**Search among crystals of space group Pm that contain silicon for a given mean nearest-neighbour distance**

Target: a mean nearest-neighbour distance of 2.58 Å, within 0.03 Å, among 10 crystals of space group Pm that contain silicon. Each candidate is calculated in turn with PET-OMAD-S in UPET 0.3.1. The candidates, with their known mean atomic mass:

```
candidate	mean atomic mass (u)
Zr2PdPtSi4	75
Ti4IrW3Si8	72
ZrSi2Ge2SnN8	37
ZrSi5N8	25
SiGeSnN4	39
SiGe5N8	36
ZrNb2PdSi4	62
Ni8Si3Ge	52
ZrNbPd2Si4	64
SiGeSnPb	107
```

Earlier results for crystals of space group Pm that contain silicon show that those with a higher mean atomic mass mostly have a larger mean nearest-neighbour distance. This was used to guide the choice.

1. Ni8Si3Ge is calculated first. Its mean nearest-neighbour distance comes out as 2.31 Å.
2. Since the last value falls short of the target, a candidate with a higher mean atomic mass is chosen. Ti4IrW3Si8 (72 u) gives 2.47 Å.
3. To bring the result up, Zr2PdPtSi4 is calculated next, with a higher mean atomic mass of 75 u. It gives 2.57 Å.

This crystal meets the target. The search was completed in three runs.